# Locating a target minimum direct gap among crystals that contain caesium

The search covers 8 crystals that contain caesium, with a minimum direct gap of 5.148 eV, within 0.100 eV, as the aim. One candidate at a time is calculated with revPBE in GPAW. Before these calculations, the structures were relaxed with r2SCAN. Each candidate's mean atomic mass, known beforehand, is given below.

| candidate | structure | mean atomic mass (u) |
|---|---|---|
| Cs2AgSbBr6 | Fm-3m | 97.49 |
| Cs2AgBiBr6 | Fm-3m | 106.21 |
| CsAuBr3 | I4/mmm | 113.92 |
| Cs2YAgBr6 | Fm-3m | 94.20 |
| CsAuI3 | I4/mmm | 142.12 |
| Cs2NaYCl6 | Fm-3m | 59.04 |
| Cs2SnI6 | Fm-3m | 127.33 |
| CsAuCl3 | I4/mmm | 87.25 |

The choice is guided by earlier results for crystals that contain caesium, in which the minimum direct gap is mostly smaller where the mean atomic mass is higher.

First, Cs2AgSbBr6 is calculated, giving 1.941 eV. The result is too low, which points to a lower mean atomic mass. The next candidate is therefore Cs2NaYCl6, with a mean atomic mass of 59.04 u, and it gives 5.180 eV. This crystal is therefore the one sought, found after two runs.